### Selection by Fermi velocity from crystals of the Cu3Au type

I ask which of 12 crystals of the Cu3Au type has a Fermi velocity of 5.2 ×10⁵ m/s, within 0.2 ×10⁵ m/s, and calculate the Fermi velocity for one candidate at a time with PBE in SIESTA. Before these calculations I relaxed the crystal structures with a different method, PBEsol.

Each candidate's mean atomic mass is given below. These values are known before the search starts.

```
candidate  mean atomic mass (u)
Co3W                      90.16
In3Ni                    100.79
GaFe3                     59.31
AlNi3                     50.77
NbRh3                    100.41
Mn3Ge                     59.36
VIr3                     156.90
CuAu3                    163.61
TaCo3                     89.44
MnPd3                     93.55
TiRh3                     89.15
YPt3                     168.54
```

Among crystals of the Cu3Au type, a higher mean atomic mass has mostly gone with a higher Fermi velocity in earlier results. I let this guide which candidate to try.

1. Beginning with TiRh3, I get 4.2 ×10⁵ m/s.
2. The value falls short of the target. Next comes In3Ni, with a higher mean atomic mass of 100.79 u, and it gives 8.4 ×10⁵ m/s.
3. Drawing a straight line through the two latest results, I expect the target at a mean atomic mass of roughly 91.92 u. Among those left, MnPd3, at 93.55 u, is nearest, and I obtain 3.4 ×10⁵ m/s.
4. A straight line through the last two results puts the target at a mean atomic mass of about 96.16 u. Of the candidates left, NbRh3 comes nearest with 100.41 u, and it gives 5.3 ×10⁵ m/s.

So NbRh3 is the answer, with 5.3 ×10⁵ m/s, found in four runs.